To find the pressure at which FeSe2 (Pnnm) has a lattice parameter a of 4.780 Å (within 0.004 Å), calculations were run with PET-OMat-S using UPET. Within this data set, results can only be looked up at 0, 2, 4 and 6 GPa.

At 0 GPa, the first calculation gives 4.809 Å. Because pressure usually shortens the lattice parameters, a value that is too high tells us which side to search next. The next setting is 2 GPa, with a result of 4.778 Å. That lies close enough to the target of 4.780 Å, so no further runs are needed.